For GaAlAs2 (P3m1), the biaxial strain in the (0001) plane is varied until the density comes within 0.010 g/cm³ of 4.220 g/cm³, with each setting calculated in VASP at the LAK level. Calculations can be performed only at 0, +1.2, +2.4 and +3.6 %.

A first calculation at 0 % yields 4.310 g/cm³. So far the result is too high. It is known that stretching a crystal usually lowers its density. The search is therefore moved to +2.4 %, and 4.141 g/cm³ is obtained. The last two runs are joined by a straight line, which meets the target at roughly +1.3 %. A run at +1.2 %, the nearest available setting, yields 4.225 g/cm³. The search therefore ends, the target of 4.220 g/cm³ having been reached within the tolerance after three runs.